Search among 13 crystals that contain aluminium for a volume per atom of 9.324 Å³, tolerance 0.500 Å³. Each candidate run separately with PBEsol in VASP.

Known mean atomic mass for each candidate:

<table>
<tr><th>candidate</th><th>structure</th><th>mean atomic mass (u)</th></tr>
<tr><td>AlAuTeSe</td><td>P4mm</td><td>107.63</td></tr>
<tr><td>AlIn3P2N2</td><td>P3m1</td><td>57.68</td></tr>
<tr><td>Al2AsPO8</td><td>I-4</td><td>23.99</td></tr>
<tr><td>Sc2Al3B3N8</td><td>Pm</td><td>19.71</td></tr>
<tr><td>ZnAl5O8</td><td>F-43m</td><td>23.45</td></tr>
<tr><td>YSc2AlN4</td><td>C2</td><td>32.73</td></tr>
<tr><td>Al5GaAs3N3</td><td>P3m1</td><td>39.28</td></tr>
<tr><td>AlGa2In2AsP4</td><td>Cm</td><td>59.49</td></tr>
<tr><td>Al8Co3Ni2Cu3</td><td>Pmm2</td><td>43.79</td></tr>
<tr><td>AlRu2O4</td><td>spinel</td><td>41.87</td></tr>
<tr><td>TaAlCo4</td><td>F-43m</td><td>73.94</td></tr>
<tr><td>Al2BBiO6</td><td>C2</td><td>36.97</td></tr>
<tr><td>AlGa2AsN2</td><td>P3m1</td><td>44.89</td></tr>
</table>

For crystals that contain aluminium, a higher mean atomic mass mostly goes with a larger volume per atom. That is from earlier results. We use it to pick the next candidate.

Began with AlGa2AsN2, which gives 14.287 Å³. Too high. Next comes Sc2Al3B3N8, whose mean atomic mass is lower at 19.71 u. Its result is 9.425 Å³. This is the one. We stop here.